### Screening of crystals that contain zirconium with respect to effective electron mass

Which of 8 crystals that contain zirconium has an effective electron mass of 2.400 mₑ, within 0.010 mₑ, was determined by calculating the effective electron mass of the candidates one by one with PBE in ABINIT. All calculations were performed on geometries previously relaxed with PBEsol. Values of the minimum direct gap are available from earlier calculations for all candidates and are collected in the following table.

```
candidate  structure  minimum direct gap (eV)
ZrGeO4          Cmmm                     1.43
ZrSiC2           R3m                     1.02
CaZrO3          P4mm                     3.85
ZrGe2N4          R3m                     0.99
MgZrB2O6         R-3                     4.44
KNaZrN2        P-4m2                     1.78
ZrHfPb2O6       P4mm                     2.50
BaZr2PbO6       Amm2                     3.81
```

Candidates were selected with the help of earlier results for crystals that contain zirconium, which show that a larger minimum direct gap mostly coincides with a larger effective electron mass.

A value of 0.326 mₑ was obtained for the first candidate, ZrHfPb2O6. Since the value fell short of the target, MgZrB2O6, with a larger minimum direct gap of 4.44 eV, was calculated next, yielding 2.402 mₑ. This crystal matches the target of 2.400 mₑ within the tolerance and was accordingly taken as the result of the search.